I sought the biaxial strain in the (001) plane at which the mean nearest-neighbour distance of Li4AlGa3O8 (P1) comes to 1.853 Å with a tolerance of 0.001 Å, running PET-OMAD-S+D3(BJ) calculations in UPET at several settings. The available data are limited to the settings -2.4, -1.2, 0, +1.2 and +2.4 %.

At 0 %, the starting point, the result is 1.844 Å. It is known that stretching a crystal usually moves its atoms apart. With the current value too low, this points me towards +2.4 %, where the result is 1.853 Å. The result falls within the tolerance, and two runs were enough to reach it.